### Looking through crystals of space group I-42m for the minimum direct gap we are after

The search runs over 10 crystals of space group I-42m. The target minimum direct gap is 1.0 eV, within 0.1 eV. One candidate at a time gets an mBJ calculation in VASP 6.6.1. The structures were relaxed beforehand. That was done with PBEsol.

Each candidate comes with a known mean atomic mass. The table shows these values.

| candidate | mean atomic mass (u) |
|---|---|
| Rb2GaInSe4 | 84 |
| HfTiGe2O8 | 42 |
| ScAl2InO6 | 31 |
| GaInTl2Se4 | 114 |
| Cs2HgSnTe4 | 137 |
| AlIn3S4 | 62 |
| K2HgSnTe4 | 113 |
| Rb2HgSnTe4 | 125 |
| CsLuSn2O6 | 64 |
| ScAl2BiO6 | 40 |

We can lean on earlier results for crystals of space group I-42m. In those, the minimum direct gap is mostly smaller where the mean atomic mass is higher. So we pick candidates with that in mind.

First up is ScAl2InO6, which gives 3.5 eV.

That is too high. So we want a crystal whose mean atomic mass is higher. We take GaInTl2Se4, with a mean atomic mass of 114 u. It gives 1.1 eV.

That is close enough to the target. This crystal is the one, and it took two runs to find.